Finding the pressure at which CsPbBr2Cl (P4/mmm) reaches a target minimum direct gap

At which pressure the minimum direct gap of CsPbBr2Cl (P4/mmm) comes to 1.433 eV, within 0.020 eV, is settled here by calculations with WC in SIESTA. Within this work, runs are possible at 0, 0.5, 1, 1.5 and 2 GPa and at no other settings.

The first run, at 0 GPa, gives 1.525 eV. A value that is too high at an end of the range leaves just one direction to go. So the search moves to 1 GPa. This run gives 1.364 eV. According to a linear estimate from the last two runs, the target lies near 0.57 GPa. The closest available setting, 0.5 GPa, gives 1.443 eV. This is within the tolerance, so the search ends here.